I wanted to find the biaxial strain in the (001) plane at which the mean nearest-neighbour distance of SiGeSn2 (P-4m2) reaches 2.607 Å, within 0.001 Å, using r2SCAN+rVV10 calculations in VASP. I can only run calculations at the following settings: -1, -0.5, 0, +0.5 and +1 %.

At 0 %, the first result was 2.617 Å. At this point the result is too high. I know that stretching a crystal usually moves its atoms apart, so the next setting to try is −1 %. It gave 2.607 Å. At −1 % I obtained 2.607 Å, which meets the target. In total I needed two runs.